A search was undertaken among 8 crystals that contain oxygen for a maximum zone-centre phonon frequency without LO shift of 727.4 cm⁻¹, within 20.0 cm⁻¹. Candidates are treated individually, with r2SCAN in VASP.

The table below gives the known mean atomic mass for every candidate.

```
candidate          mean atomic mass (u)
HfO2 (fluorite)                    70.2
Si3GeO8 (Cmmm)                     23.7
KYO2 (R-3m)                        40.0
Ag3NO4 (P-43n)                     50.2
SiSb2O7 (P6_3/m)                   38.4
SnO2 (P4_2/mnm)                    50.2
LaCuSO (P4/nmm)                    62.6
Ba2CoMoO6 (Fm-3m)                  52.6
```

Earlier results for crystals that contain oxygen show that those with a higher mean atomic mass mostly have a lower maximum zone-centre phonon frequency without LO shift, and this guides the choice of candidates.

The search started from SnO2, for which the calculated maximum zone-centre phonon frequency without LO shift is 765.5 cm⁻¹.

The last result is too high, so a crystal with a higher mean atomic mass was taken next: Ba2CoMoO6, with a mean atomic mass of 52.6 u. It gave 722.7 cm⁻¹.

The result matches the target of 727.4 cm⁻¹, so this is the crystal that was looked for.